Candidates among crystals of space group Cm for a chosen effective electron mass

This entry records a search among 14 crystals of space group Cm for one with an effective electron mass of 0.421 mₑ, within 0.010 mₑ. Candidates are calculated one after another with PBEsol, using Quantum ESPRESSO.

Each candidate's minimum direct gap is already known from earlier work and is given in the table below.

```
candidate    minimum direct gap (eV)
Ge3PbS4                          1.1
MgZnCdO3                         0.8
Ga4P3F3                          1.9
GaInB2N4                         1.9
Mg2CdHgTe4                       0.9
YSc4GaN6                         0.3
Ga5InP6                          1.1
AlGa4InAs6                       0.4
Al3B5N8                          3.1
Mg2Al3GaO8                       3.4
AlInBN3                          1.7
La4SeS3O4                        1.7
Al3InSbAs3                       0.8
Zn3PbTe2Se2                      1.2
```

Among crystals of space group Cm, a larger minimum direct gap has mostly gone with a larger effective electron mass in earlier results. The search uses this to pick the next candidate.

The search starts with Mg2CdHgTe4, which gives 0.097 mₑ. As the result is too low, the search moves to a larger minimum direct gap, choosing Al3B5N8 (3.1 eV). This gives 0.419 mₑ. The search is complete after two runs, as this is the crystal sought.